At what pressure does the lattice parameter c of TaNb6N7 (R-3) reach 7.54 Å within 0.01 Å? Runs with r2SCAN in the unnamed plane-wave code settle this. Calculations are available only at 0, 3, 6 and 9 GPa, so the answer must be chosen from these settings.

Starting at 3 GPa gives 7.51 Å. Because pressure usually shortens the lattice parameters, a value that is too low calls for a move to 0 GPa. That setting gives 7.54 Å. The target of 7.54 Å is thereby reached within the tolerance, after two runs in total.